Consider Ba2TiNbO6 (P4/mmm). Calculations with AM05 in SIESTA 5.4.2 are used to find the shear strain between [100] and [001] at which its mean nearest-neighbour distance equals 2.1706 Å, to within 0.0004 Å. The setting cannot be varied freely here, because results can be obtained at 0, +1.12, +2.25 and +3.38 % and at no other values.

We begin at 0 % and obtain 2.1734 Å.

With the first setting taken from one end of the range, the value it gives is too high, and so the search can only continue in one direction. Moving on to +1.12 %, we obtain 2.1706 Å. This falls within the tolerance, and with it the search ends after two runs in all.